The question is at which share of Rb replaced by Cs the mean nearest-neighbour distance of Rb3AuGe4 (Pmmn) reaches 2.9282 Å, within 0.0030 Å. Calculations with PBEsol in Quantum ESPRESSO answer it. The available runs are limited to 0, 16.7, 50, 83.3 and 100 %.

Starting at 0 %, the value is 2.8835 Å. The opening run used the extreme setting at one end. Its result was too low. So the search moves inward to 16.7 %. This gives 2.8908 Å. The last step went the right way, but not far enough. The next run is at 50 %, further on. It gives 2.9139 Å. By a linear estimate from the last two runs, the target lies at about 71 %. The next run is at 83.3 %, the closest setting. It gives 2.9294 Å. With this, the target is reached. Four runs were needed in total.